In this section, 16 crystals that contain oxygen were searched for one with a minimum direct gap of 4.508 eV to within 0.200 eV. The runs were made one after another with revPBE in VASP. The crystal structures had been relaxed beforehand with PBE. Already known for all candidates was the mean atomic mass, as shown in the following table.

| candidate | structure | mean atomic mass (u) |
|---|---|---|
| LaHf2CuO6 | P4/mmm | 65.54 |
| SiGeO4 | P2_1 | 27.45 |
| Al2O3 | R-3c | 20.39 |
| InAu7O4 | C2/m | 129.80 |
| SnSiO4 | P2_1 | 35.13 |
| YSc3O6 | R3 | 31.98 |
| AgBiO2 | C2/c | 87.21 |
| SrSc2TiO6 | R32 | 32.14 |
| Sr3ZrTi2O9 | P4/mmm | 39.59 |
| Al2O3 | C2/m | 20.39 |
| Ba2NaLaTi4O12 | P4/mmm | 41.00 |
| SiSn3O8 | P3m1 | 42.68 |
| SiCO4 | P2_1 | 17.35 |
| LaTaSn2O6 | C2/m | 65.33 |
| SiGe3O8 | P3m1 | 31.16 |
| Ba2ZrTiO6 | P4/mmm | 50.97 |

Previous results had indicated that, among crystals that contain oxygen, a higher mean atomic mass usually meant a smaller minimum direct gap, and candidates were chosen with this in view. For Al2O3 (R-3c), the first candidate, the minimum direct gap was 5.818 eV. As the value was above the target, Ba2NaLaTi4O12 was calculated next, having a higher mean atomic mass, 41.00 u. It gave 1.804 eV. By a linear estimate through the last two results, the target lay at a mean atomic mass of about 27.12 u. Of those not yet calculated, SiGeO4, at 27.45 u, came closest. It gave 4.446 eV. This result met the target of 4.508 eV within the tolerance, so the crystal sought had been identified after three runs.